Setting the lattice parameter c of Co3NiSi8 (R-3m) through the choice of pressure

Using UPET 0.3.1 with PET-OMAD-S, we change the pressure for Co3NiSi8 (R-3m) until its lattice parameter c lies within 0.0600 Å of 35.7784 Å. Calculations are limited to the settings 0, 5, 10 and 20 GPa.

Starting point: 0 GPa, giving 36.9307 Å. So far the result is too high, and pressure usually shortens the lattice parameters. The search therefore moves to 10 GPa and obtains 36.2869 Å. A straight line through the last two results points to roughly 17.9 GPa. We take 20 GPa, the nearest setting available, and get 35.7885 Å. The result is close enough to 35.7784 Å, and the search ends here.